Among 11 crystals of space group P-4m2, we look for one with an effective electron mass of 0.32 mₑ, within 0.03 mₑ, calculating each candidate separately with PBE in GPAW.

Below, the band gap of each candidate is given as found in earlier calculations.

<table>
<tr><th>candidate</th><th>band gap (eV)</th></tr>
<tr><td>Hf4Si2GeSnO16</td><td>3.5</td></tr>
<tr><td>ZrTiNi2Sn2</td><td>0.5</td></tr>
<tr><td>ZrHfSi4Sn2O16</td><td>2.7</td></tr>
<tr><td>Ga2AsP</td><td>0.8</td></tr>
<tr><td>ScInN2</td><td>1.2</td></tr>
<tr><td>MgZn2HgTe4</td><td>0.7</td></tr>
<tr><td>Al4AsP3</td><td>1.4</td></tr>
<tr><td>InBN2</td><td>0.7</td></tr>
<tr><td>Al2Ga2SbAs3</td><td>0.6</td></tr>
<tr><td>Al3Sb2As</td><td>0.8</td></tr>
<tr><td>Zr3HfO8</td><td>4.1</td></tr>
</table>

For crystals of space group P-4m2, earlier results suggest that the band gap and the effective electron mass tend to rise together. Candidates with a larger band gap are therefore expected to have a larger effective electron mass.

For ZrHfSi4Sn2O16, the first candidate, the calculated effective electron mass is 0.42 mₑ.

Too high. A smaller band gap should help, so Al4AsP3 (1.4 eV) comes next and yields 0.31 mₑ.

This is the crystal that was sought, and no further candidates need to be checked.